We searched 11 crystals of four elements for one with a density of 11.9 g/cm³, within 0.3 g/cm³, computing the density of each candidate in turn with r2SCAN in the unnamed code.

The mean atomic mass, already known for every candidate, is listed below.

```
candidate             mean atomic mass (u)
FeCu2GeSe4 (I-42m)                    71.4
Ti2NiPtGe2 (P-4m2)                    82.5
ZrHfSn2O8 (Pmmm)                      52.9
ZrHfTi2W8 (P3m1)                     153.0
Li3PSe2S2 (Fmm2)                      34.2
PdIr3Si3Ge (Pm)                      105.0
Co2NiRuSi8 (Cmmm)                     41.9
LaHfNO2 (I2_12_12_1)                  72.7
Ni4Pd4Si5Ge3 (Pm)                     63.7
TaMoCS (P3m1)                         80.2
AlIn3P2N2 (Ima2)                      57.7
```

Among crystals of four elements, a higher mean atomic mass has mostly gone with a higher density in earlier results, and this guides which candidate to try.

The first candidate is FeCu2GeSe4, whose density comes out as 5.5 g/cm³.

This is too low, so we turned to a crystal with a higher mean atomic mass: ZrHfTi2W8, whose mean atomic mass is 153.0 u, gives 14.3 g/cm³.

The result exceeds the target, so the next choice was PdIr3Si3Ge, with its lower mean atomic mass of 105.0 u. It gives 11.9 g/cm³.

The target, 11.9 g/cm³, is thus matched within the tolerance, and the search ends with this crystal after three runs.